We seek, among 15 films that contain germanium, one with an ionisation energy of 6.8 eV (tolerance 0.1 eV). Candidates are calculated one by one with HSE06 in VASP. The geometries used here come from relaxations with PBEsol. Earlier calculations give the band gap of each candidate, listed below.

```
candidate	crystal structure	film	band gap (eV)
GeSnTeS(11-20)	R3m	8.2 Å	1.10
Ge3TeSeS(010)	Cm	5.9 Å	0.86
Ge4Cl(0001)	–	13 Å, H-capped, Cl at the surface	0.86
GeSn(110)	zinc blende	4.3 Å, H-capped	2.26
GeO2(100)	rutile	11.1 Å	3.86
Ge3N4(0001)	P6_3/m	6.2 Å	2.35
Ge2Sb2Te5(010)	Cm	6.0 Å	0.69
Si5Ge(100)	Imm2	3.9 Å, H-capped	2.92
SiGe2Br(001)	–	10 Å, H-capped, Br at the surface	1.42
Si3Ge2Sn(11-20)	P3m1	6.0 Å, H-capped	2.12
Si3GeC2(010)	Cc	15.2 Å	0.34
SiGe3(11-20)	P3m1	9.9 Å, H-capped	1.80
SiGe5(100)	Imm2	8.0 Å, H-capped	1.91
TiGeO4(001)	P-42_1m	17.6 Å	3.27
Ge3Sn(10-10)	P-3m1	7.2 Å, H-capped	1.31
```

For films that contain germanium, earlier results show the ionisation energy is mostly higher where the band gap is larger. That points the way. We begin with Ge3TeSeS(010), which gives 4.9 eV. The value is too low. Moving to a larger band gap, GeSn(110) (2.26 eV) gives 5.3 eV. Below target, so the next candidate has a larger band gap. This is TiGeO4(001), at 3.27 eV, giving 6.9 eV. We have found the crystal matching 6.8 eV, after three runs.